Among 11 crystals that contain germanium, we want one whose minimum direct gap is 2.78 eV, within 0.06 eV. The minimum direct gap comes from PBE calculations in GPAW, one crystal at a time. The crystal structures were relaxed beforehand with another method, rev-vdW-DF2.

Each candidate has a known mean atomic mass. You find it in the following table.

```
candidate,structure,mean atomic mass (u)
Ge3SnCl8,P-6m2,51.7
Sc2Ge2Te5,P-3m1,97.0
Sc4GeTe7,P-3m1,95.5
Ge2PBr,Pmn2_1,64.0
Ge2BrN,Pmn2_1,59.8
Ge3SO6,Cmcm,34.6
Ge2SeS,Pmc2_1,64.1
HfGeTe4,Cmc2_1,126.9
Ge3SnSe4,Pm,81.6
GeI2,CdI2 type,108.8
GeSnSeS,Pm,75.6
```

We use a trend from earlier results. In crystals that contain germanium, a higher mean atomic mass usually comes with a smaller minimum direct gap. For Ge2SeS, the first candidate, the minimum direct gap is 1.11 eV. This falls short. We try Ge3SnCl8, with a lower mean atomic mass of 51.7 u. It gives 2.28 eV. The value is below the target. So the next crystal should have a lower mean atomic mass. Ge3SO6 has 34.6 u, and it gives 2.75 eV. The search ends here, after three runs. This is the crystal we looked for.